The question is which of 13 sheets that contain sulfur has a minimum direct gap of 1.08 eV, within 0.04 eV. I calculate the minimum direct gap for one candidate at a time with PBE+D3(BJ) in GPAW 26.7.0. Earlier calculations give the following mean nearest-neighbour distance for the candidates.

| candidate | form | mean nearest-neighbour distance (Å) |
|---|---|---|
| BiSbTe2S | parallel, Te over S | 2.9590 |
| SnS2 | turned 180°, S over S | 2.5794 |
| Pt3SnS8 | single layer | 2.4127 |
| YBiSe2S | 2 layers | 2.7850 |
| MoTeS | 3 layers | 2.5149 |
| ZnCdP2S6 | single layer | 2.1633 |
| GeS2 | 3 layers | 2.2529 |
| ZrSnSe3S | 2 layers | 2.6331 |
| SnSeS | turned 180°, Se over Se | 2.6389 |
| WS3 | 3 layers | 2.2044 |
| Pd3P2S8 | single layer | 2.1165 |
| PtSeS | turned 180°, S over Pt | 2.4448 |
| ZrHf2Se2S4 | single layer | 2.5728 |

In earlier results for sheets that contain sulfur, the ones with a larger mean nearest-neighbour distance have mostly shown a smaller minimum direct gap. This guides which candidate I try next. The first candidate is ZrSnSe3S, which gives 0.87 eV. The value is below the target. I move to MoTeS, whose mean nearest-neighbour distance is smaller (2.5149 Å), and obtain 1.05 eV. With this crystal the target is met, and I end the search after two runs.